The aim was to find the biaxial strain in the (001) plane at which the strain normal to the plane of Ni2AuSn (Cmcm) reached 2.5 %, within 0.2 %. Calculations with PBEsol in VASP were used to answer this. Calculations could be carried out only at -2.4, -1.2, +1.2 and +2.4 %.

At −1.2 %, the first run gave 1.2 %. The run left the value too low. As a crystal that is stretched in a plane usually gets thinner across it, the setting was moved to −2.4 %, and the result was 2.5 %. The tolerance was met at this point, and the search ended.